### Screening crystals of space group C2 for a target band gap

Among 11 crystals of space group C2, we searched for one with a band gap of 6.6 eV, within 0.3 eV, calculating one candidate at a time with VASP 6.6.1 at the HSEsol level. Prior to these calculations, all structures were relaxed with r2SCAN.

The table below gives the known mean atomic mass for all candidates.

\begin{tabular}{lr}
\hline
candidate & mean atomic mass (u) \\
\hline
Y2ScIn3N6 & 54 \\
Al3Ga6In2SbP12 & 51 \\
GeC3O8 & 20 \\
ZrTiFe2Pb2Bi2O12 & 64 \\
Si2GeO6 & 25 \\
CuAg5As2S8 & 63 \\
SnSeS & 77 \\
In7As2P5 & 79 \\
TaNb3P4 & 73 \\
Ge4PbO9 & 46 \\
Al3Ga6InSb2P12 & 51 \\
\hline
\end{tabular}

The choice among the candidates is guided by earlier results for crystals of space group C2, in which a higher mean atomic mass mostly came with a smaller band gap.

For the first candidate, CuAg5As2S8, the calculation gives 1.4 eV.

Being too low, this led us to a candidate with a lower mean atomic mass, namely Si2GeO6 (25 u), for which the calculation gives 6.7 eV.

This matches the target of 6.6 eV within the tolerance, so this crystal is the one in question.